### Controlling the density of Ga3InN4 (P3m1) through the biaxial strain in the (0001) plane

To determine the biaxial strain in the (0001) plane at which Ga3InN4 (P3m1) attains a density of 6.518 g/cm³, within 0.007 g/cm³, a series of LDA calculations was carried out in CP2K. Calculations are available only at -0.5, 0, +0.5 and +1 %, so the search is confined to these settings.

Starting at 0 %, the calculation gives 6.470 g/cm³. It is known that stretching a crystal usually lowers its density. As the result so far was too low, the search continued with -0.5 %, yielding 6.517 g/cm³. That result falls within the tolerance, which brought the search to an end.